The question is which strain along [001] under uniaxial stress brings the uniaxial stress of ZrNiSi2 (Pmn2_1) to 3.47 GPa, within 0.40 GPa. Calculations with PET-OMat-S in UPET answer it. Runs are available only at -3, -1.5, +1.5 and +3 %.

The first run, at -3 %, gives -4.49 GPa. The last result was too low. Given that more stretching needs more tensile stress, -1.5 % is chosen next. It yields -1.93 GPa. A straight line through the last two runs reaches the target at about +1.7 %. The nearest available setting, +1.5 %, gives 1.76 GPa. From a straight line through the two latest results, the target is expected near +2.9 %. At +3 %, the nearest setting available, the result is 3.48 GPa. This meets the target of 3.47 GPa within tolerance, so no further runs are needed.